A target strain normal to the plane of 0.77 %, with a tolerance of 0.20 %, is set for Bi2TeI (R-3m). The required biaxial strain in the (0001) plane is located by calculations with CHGNet 0.3.0+D3(BJ) in the chgnet package. No settings other than -1.5, -0.75, +0.75 and +1.5 % can be used for runs.

The search is started at +1.5 %, where -2.26 % is obtained. The value obtained so far is too low. Since a crystal that is stretched in a plane usually gets thinner across it, -0.75 % was run next, and 0.89 % was obtained.

The result is close enough to 0.77 %, so the search is ended. In total, two runs were made. Exactly 0.77 % is estimated, by interpolation, to be reached at about -0.664 %.